Using PBEsol in Quantum ESPRESSO 7.5, runs at several settings of pressure are made until the density of NbSi3Ge2C2 (Amm2) lies within 0.020 g/cm³ of 4.797 g/cm³. At settings other than 0, 2.5, 5 and 10 GPa, no runs are possible.

The first run, at 0 GPa, gives 4.613 g/cm³. Next step: 5 GPa, chosen because the value is too low and pressure raises the density. This run gives 4.788 g/cm³. The search therefore ends here, after two runs, with a result close enough to 4.797 g/cm³.